In this exercise we look for the biaxial strain in the (001) plane at which GaAl3N4 (P-43m) has a maximum zone-centre phonon frequency without LO shift of 712.17 cm⁻¹, within 1.00 cm⁻¹. The calculations are done with PBEsol in VASP. In this exercise the calculations can be carried out only at the settings -1.6, -0.8, 0, +0.8 and +1.6 %, so the answer must be chosen from among these values.

The first run, at −1.6 %, gives 721.37 cm⁻¹. The value from the first run, made at an extreme setting, is too high. Because no setting lies further out on that side, the search must turn toward the others, and the next run, with 0 %, gives 702.68 cm⁻¹. Drawing a straight line through the last two results, we expect the target near −0.81 %. We therefore run at −0.8 %, the closest setting available, and obtain 711.56 cm⁻¹. The result lies within the tolerance, and the search for 712.17 cm⁻¹ is complete after three runs.